Looking through crystals that contain tungsten for a given volume per atom

Among 16 crystals that contain tungsten, which one has a volume per atom of 9.392 Å³ to within 0.500 Å³? We calculate the volume per atom with PET-OMAD-S in UPET, taking one candidate at a time. Before the search begins, the mean atomic mass is known for all candidates. The values are listed below.

| candidate | mean atomic mass (u) |
|---|---|
| TaW3 (Cmmm) | 183.12 |
| TaNbW2O8 (Pm) | 64.13 |
| WS3 (P6/mmm) | 70.00 |
| NbWSi4 (Amm2) | 64.85 |
| TaW2CN2 (P-6m2) | 98.11 |
| Ru3WO8 (R-3) | 51.25 |
| WO3 (Cmcm) | 57.96 |
| VW3Si6Ge2 (C2/m) | 76.35 |
| ZrWPBr (Pmm2) | 96.49 |
| ZrTiW2Si4 (Pmm2) | 77.39 |
| LiLaW2O8 (I-4) | 53.46 |
| Ti2WSi2Ge4 (C2) | 69.58 |
| WGe3O8 (Immm) | 44.14 |
| TaW (Cmme) | 182.39 |
| W2MoSn6 (C222) | 130.65 |
| TaWSi2Ge2 (C2/m) | 94.37 |

For crystals that contain tungsten, earlier results indicate that the volume per atom is mostly larger where the mean atomic mass is higher. The choice of candidates follows this trend. Our first calculation is for ZrTiW2Si4, and the result is 15.468 Å³. Too high. Following the rule of thumb, we move to a lower mean atomic mass and calculate Ru3WO8 (51.25 u), which gives 9.575 Å³. Ru3WO8 meets the target with 9.575 Å³, after two runs.